The task is to find the share of P replaced by As that gives Mg2PBr (P-6m2) a band gap of 1.005 eV within 0.010 eV. Each run is a TPSS calculation in VASP. Runs are restricted to the following settings: 0, 33.3, 66.7 and 100 %.

I started at 100 %, which gives 0.746 eV. The first result, taken at the outermost setting, was under the target. The search can only move one way from there, so 66.7 % followed, giving 0.820 eV. That moved toward the target without reaching it, so the next run is at 33.3 %. It gives 0.899 eV. The change was in the right direction but fell short, so I continued to 0 %, which gives 0.999 eV. That is within the tolerance, so the search stops here.